The search ran over 9 crystals that contain silicon, looking for a density of 6.1 g/cm³ within 0.1 g/cm³. Candidates were calculated one after another with r2SCAN+rVV10 in VASP 6.6.1.

The table below gave the mean atomic mass of each candidate, known before the search started.

| candidate | mean atomic mass (u) |
|---|---|
| SiC (P6_3mc) | 20.05 |
| MoSi2 (I4/mmm) | 50.71 |
| SiO2 (rutile) | 20.03 |
| SiO2 (R32) | 20.03 |
| SrSiH6 (Amm2) | 15.22 |
| CeCr2Si2C (P4/mmm) | 52.05 |
| ScSi (rock salt) | 36.52 |
| SiC (zinc blende) | 20.05 |
| SiAsP3 (cubic perovskite) | 39.19 |

For crystals that contain silicon, earlier results suggested that when the mean atomic mass was higher, the density was mostly higher too. That steered the choice. The first candidate was SiC (zinc blende), and its density came out as 3.2 g/cm³. Since the result was below the target, we moved to a higher mean atomic mass and took CeCr2Si2C (52.05 u), which gave 6.2 g/cm³. So this was the crystal we had been looking for.